**Finding the pressure at which Mg2Sn (antifluorite) reaches a target density**

The question addressed here is which pressure brings the density of Mg2Sn (antifluorite) to 3.916 g/cm³, to within 0.008 g/cm³, and it is answered by a series of LDA calculations with GPAW 26.7.0. Within the present set of calculations, the setting can take only the values 0, 0.5, 1 and 2 GPa, and values in between are not accessible.

The first run, at 0 GPa, gives 3.762 g/cm³. As the current result is too low and pressure raises the density, the search continues on the side this indicates, with 1 GPa. That run gives 3.840 g/cm³.

A straight line through the last two runs reaches the target at about 1.97 GPa. The nearest available setting is 2 GPa, and there the calculation gives 3.913 g/cm³. This lies within the tolerance around the target of 3.916 g/cm³, so the search ends here after three runs.